## The shear strain between [001] and [110] at which ZrRu3C (Pm-3m) reaches the wanted mean nearest-neighbour distance

For ZrRu3C (Pm-3m), we want a mean nearest-neighbour distance of 2.2103 Å (within 0.0004 Å) and ask which shear strain between [001] and [110] gives it. Calculations with PBE in Quantum ESPRESSO were used to find out. Only the settings 0, +1.5, +3 and +4.5 % were possible for the runs.

The run at 0 % comes out at 2.2134 Å. The value from the first run, at the extreme setting, was too high. With only one direction left to go, we moved on to +3 %. This run gave 2.2074 Å.

Following a straight line through the two latest points, the target should be at roughly +1.5 %. At +1.5 %, the closest setting available, we get 2.2104 Å. That is within the tolerance, so the search stops here.